Target: an effective electron mass of 0.51 mₑ, within 0.02 mₑ. Candidates: 11 crystals of three elements. Method: PBEsol in the unnamed plane-wave code, one candidate at a time. Earlier calculations give the minimum direct gap of every candidate. The values are listed below.

| candidate | minimum direct gap (eV) |
|---|---|
| ThGeO4 (I4_1/a) | 4.1 |
| Ge2CO6 (C2) | 3.8 |
| CaMg3Se4 (Cm) | 2.4 |
| GaBO3 (R-3c) | 4.2 |
| MgZn4Te5 (I-4m2) | 1.4 |
| K5AgTe3 (P-62m) | 1.2 |
| YB3O6 (Ibam) | 5.3 |
| Zn6Se5S (P3m1) | 1.3 |
| AlInAs2 (I-42d) | 0.7 |
| CsSrF3 (cubic perovskite) | 6.3 |
| SrPbO2 (P-3m1) | 0.9 |

The search relies on a rule for crystals of three elements. From earlier results, those with a larger minimum direct gap mostly show a larger effective electron mass. The search begins with AlInAs2, which gives 0.05 mₑ. Below the target, so we move to a larger minimum direct gap. ThGeO4 has 4.1 eV and gives 0.57 mₑ. The last two results give a linear estimate: a minimum direct gap of about 3.7 eV. Of the candidates left, Ge2CO6 is closest, at 3.8 eV. It gives 0.52 mₑ. The search is complete. This is the crystal it was looking for.